**Selecting among crystals that contain phosphorus by maximum zone-centre phonon frequency without LO shift**

One candidate at a time, MACE-MPA-0 calculations in MACE give the maximum zone-centre phonon frequency without LO shift of 9 crystals that contain phosphorus, until one reaches 306 cm⁻¹ within 10 cm⁻¹.

The following table lists the volume per atom for each candidate, taken from earlier calculations.

| candidate | structure | volume per atom (Å³) |
|---|---|---|
| In5P4N | R3m | 24.401 |
| CdSnAsP | R3m | 27.937 |
| GaB6P7 | R3m | 12.554 |
| Al2Ga3SbP4 | R3m | 22.289 |
| CuRu2P2I2 | F-43m | 22.043 |
| Sr4Al2PN | Amm2 | 28.956 |
| Sr2InPO6 | P4/mmm | 12.645 |
| Al4As3P | Pc | 22.663 |
| BeSnP2 | I-42d | 20.009 |

In crystals that contain phosphorus, the maximum zone-centre phonon frequency without LO shift is mostly lower when the volume per atom is larger, as earlier results show. The search uses this trend to pick candidates. For Sr2InPO6, the first candidate, the result is 1044 cm⁻¹. To lower the result, the search moves to a larger volume per atom, choosing CdSnAsP (27.937 Å³). Its result is 307 cm⁻¹. With this value inside the tolerance, the crystal is the one sought, and the workflow finishes after two runs.